Setting the lattice parameter a of V2S5 (Cmmm) by pressure

The target is a lattice parameter a of 4.5259 Å for V2S5 (Cmmm), within 0.0020 Å. I varied the pressure and calculated each setting with MACE-MPA-0 in MACE. I can only run it at 0, 0.5, 1 and 1.5 GPa.

I started at 0 GPa. That gives 4.5420 Å.

The current value is too high. The relevant fact here is that pressure usually shortens the lattice parameters. Following it, the next setting is 0.5 GPa. That run gives 4.5264 Å. That result meets the target within the tolerance. No further runs are needed.